# The volume per atom of Ta2NbCr3C6 (Pmmm) as a function of strain along [010] under uniaxial stress

The question is which strain along [010] under uniaxial stress gives Ta2NbCr3C6 (Pmmm) a volume per atom of 10.27 Å³, within 0.01 Å³. Runs at several settings with PET-OMat-S in UPET answer it. For reference, the available settings are -0.75, 0, +0.75 and +1.5 %, and no others.

At 0 %, the first calculation yields 10.30 Å³.

It is known that stretching a crystal usually gives it more volume. With the current value too high, the next setting to try is -0.75 %, which yields 10.25 Å³.

Between -0.75 % and 0 %, two adjacent settings, the result passes the target of 10.27 Å³ without landing within the tolerance. The nearer one is -0.75 %, which gives 10.25 Å³. A linear estimate places the target at about -0.45 %.